Which of 11 crystals of four elements has an effective electron mass of 0.115 mₑ, within 0.020 mₑ? We calculate the effective electron mass with mBJ in VASP 6.6.1, one candidate at a time. For the structure relaxation, PBE was used, which is not the method behind the values shown here.

We start from the minimum direct gap of each candidate, which earlier calculations have already provided:

| candidate | minimum direct gap (eV) |
|---|---|
| Hf2SiSnO8 (Cmm2) | 4.29 |
| LiMg6GaO8 (P4/mmm) | 4.62 |
| ZnCdHgSe3 (P3m1) | 1.05 |
| TaInSn2O6 (P4/mmm) | 2.61 |
| AlGaIn2O6 (R3) | 3.83 |
| Si4GeSnO12 (C2) | 5.77 |
| YGaInN3 (I4mm) | 1.28 |
| NaLaPb2O6 (I-42m) | 0.52 |
| LaMgAlO4 (I4mm) | 3.96 |
| Mg2ZrGeO6 (R3) | 5.55 |
| BaSrZr2O6 (Amm2) | 4.56 |

The choice of candidate is guided by earlier results for crystals of four elements, in which a larger minimum direct gap mostly came with a larger effective electron mass.

We begin with Si4GeSnO12. Its effective electron mass comes out as 0.611 mₑ.

The value lies above the target. We therefore choose a crystal with a smaller minimum direct gap, namely TaInSn2O6 (2.61 eV), which gives 0.325 mₑ.

Since the result is above the target, we look for a smaller minimum direct gap. ZnCdHgSe3, at 1.05 eV, gives 0.121 mₑ.

With a result this close to 0.115 mₑ, this crystal is the answer, found after three runs.